Selecting from crystals of three elements on the basis of elastic constant C44

To find which of 14 crystals of three elements reaches an elastic constant C44 of 24 GPa within 2 GPa, calculations with PET-OMat-S in UPET 0.3.1 are made candidate by candidate.

The volume per atom of each candidate is known from earlier calculations and is listed below.

```
candidate     structure  volume per atom (Å³)
HfCoO3              R-3                11.717
In5SbAs4          I-4m2                30.991
Pd4SiGe3             R3                15.788
TaVC2              P3m1                12.588
MgSnO3              R-3                11.733
GdHf2Ge2         I4/mmm                21.794
TaFeSb     half-Heusler                17.581
KMgSb            P4/nmm                32.623
PdMoSi2          P4/mmm                14.172
ScInN2            I-42d                15.369
YSc4N5             I4/m                12.201
Ce2AsN             R-3m                20.658
TaNbW              P3m1                18.037
MnCuTe2           P-3m1                21.860
```

Among crystals of three elements, a larger volume per atom has mostly gone with a lower elastic constant C44 in earlier results, and this guides the search.

To begin with, MgSnO3 is calculated and yields 65 GPa. With the result above the target, TaNbW is chosen for its larger volume per atom of 18.037 Å³. It gives 6 GPa. Taking a straight line through the last two results, a volume per atom of about 16.114 Å³ should meet the target. This makes Pd4SiGe3, at 15.788 Å³, the next choice, and it gives 25 GPa. The crystal thus meets the target within the tolerance, and the search ended.